Among 10 films that contain bismuth, a crystal with a minimum direct gap of 0.521 eV, within 0.050 eV, was sought by calculating the minimum direct gap of one candidate after another with PBEsol in the unnamed plane-wave code. Values of the mean nearest-neighbour distance from earlier calculations are available for all candidates and are given in the table.

```
candidate             crystal structure                     film  mean nearest-neighbour distance (Å)
AlBiO3(11-20)                       R3c                    5.4 Å                               1.8658
TlBi(110)                   zinc blende                    4.8 Å                               2.9387
AlGa4Bi5(100)                      Imm2                    4.5 Å                               2.7081
Bi2TeO2(101)                     I4/mmm                    7.6 Å                               2.3520
NaBiS2(11-20)                      R-3m                    6.1 Å                               2.7572
BaAgBi(11-20)                  P6_3/mmc                    9.8 Å                               2.9899
SrAgBiSe3(010)                   P2_1/m                    6.3 Å                               2.7080
In2Ag3BiO6(010)                    C2/m                   10.2 Å                               2.0777
In3BiS6(010)                     P2_1/m                    3.9 Å                               2.4545
Lu2Tl5Bi3Te10(11-20)                  –  11 Å, Lu at the surface                               3.0453
```

The choice was guided by earlier results for films that contain bismuth, in which a larger mean nearest-neighbour distance usually accompanied a smaller minimum direct gap.

1. For In2Ag3BiO6(010), the first crystal calculated, the minimum direct gap is 1.668 eV.
2. Too high a value calls for a larger mean nearest-neighbour distance, so NaBiS2(11-20), with 2.7572 Å, follows and gives 0.508 eV.

This crystal is therefore the one that was sought, and the search ended there.